Reaching a target mean nearest-neighbour distance in CoNi3Si8 (Cmmm) by adjusting the biaxial strain in the (001) plane

The question is at which biaxial strain in the (001) plane the mean nearest-neighbour distance of CoNi3Si8 (Cmmm) reaches 2.3234 Å, within 0.0010 Å. Calculations with PBE in VASP are used to answer it. The accessible settings are limited to 0, +1, +2 and +3 %.

The initial run is made at +1 % and gives 2.3362 Å.

Because stretching a crystal usually moves its atoms apart, the search can respond to a value that is too high in a definite way. It continues with 0 %. That run gives 2.3237 Å. This meets the target of 2.3234 Å within the tolerance. Two runs were needed in total.